**Mean nearest-neighbour distance of PtSe2 (CdI2 type) as a function of biaxial strain in the (0001) plane**

vdW-DF-C09 calculations in SIESTA locate the biaxial strain in the (0001) plane that gives PtSe2 (CdI2 type) a mean nearest-neighbour distance of 2.5632 Å, within 0.0010 Å. We can run calculations only at -1.2, 0, +1.2 and +2.4 %.

The search begins at 0 %, which gives 2.5443 Å.

The current result is too low, and stretching a crystal usually moves its atoms apart. The search therefore tries +1.2 % next and obtains 2.5535 Å.

From the last two runs, a linear estimate gives about +2.5 %. The closest setting is +2.4 %, and it gives 2.5633 Å.

The run at +2.4 % returns 2.5633 Å, which meets the target of 2.5632 Å. We stop after three runs.